Finding a target band gap among crystals that contain carbon

The goal is to find, among 10 crystals that contain carbon, one with a band gap of 0.94 eV ± 0.20 eV. Each candidate is calculated with rSCAN in Quantum ESPRESSO. The geometries used here were relaxed with r2SCAN in a separate step. The candidates and their known mean atomic masses are listed here.

| candidate | mean atomic mass (u) |
|---|---|
| NbW2C3 (P3m1) | 82.77 |
| ZnCS3 (R-3c) | 34.71 |
| Y3H5C (P-62m) | 31.53 |
| MgCN2 (P6_3/mmc) | 16.08 |
| Ti2CN (Cm) | 30.44 |
| TaW2Mo2C5 (P-6m2) | 80.06 |
| CsKPtC2 (P2/m) | 78.22 |
| CaCN2 (P6_3/mmc) | 20.03 |
| TiNbAlC (P-6m2) | 44.94 |
| NaAgCO3 (P6_3/mmc) | 31.81 |

The choice of candidate follows a trend seen in earlier results for crystals that contain carbon: a higher mean atomic mass mostly comes with a smaller band gap. We start with NaAgCO3. Its band gap comes out as 1.46 eV. Too high. The next candidate, TiNbAlC, has a higher mean atomic mass of 44.94 u and gives 0.00 eV. A linear estimate from the last two results points to a mean atomic mass near 36.49 u. The closest remaining candidate is ZnCS3, at 34.71 u, with a result of 0.80 eV. It is the crystal that was looked for, found after three runs.